Aim: to find the biaxial strain in the (001) plane at which the volume per atom of ZrTiO4 (I-4m2) reaches 13.28 Å³, within 0.01 Å³. Method: PBE calculations in SIESTA. The protocol allows calculations at -1, 0, +1 and +2 % and at no intermediate or further settings.

First setting: 0 %. Result: 13.18 Å³.

The current result is too low. It is known that stretching a crystal usually gives it more volume, so the search moves to +1 %, where the value is 13.28 Å³. This is within the tolerance, and the search ends.